At which strain along [100] under uniaxial stress does Nb4MnC2S4 (P2/m) attain a volume per atom of 13.939 Å³, within 0.010 Å³? PBEsol calculations in GPAW address this. The accessible settings are limited to 0, +1, +2 and +3 %.

Starting from 0 %, the result is 13.866 Å³. The value so far is too low. Since stretching a crystal usually gives it more volume, the next run uses +1 % and gives 13.943 Å³. This value is within the tolerance, and the search stops here after two runs.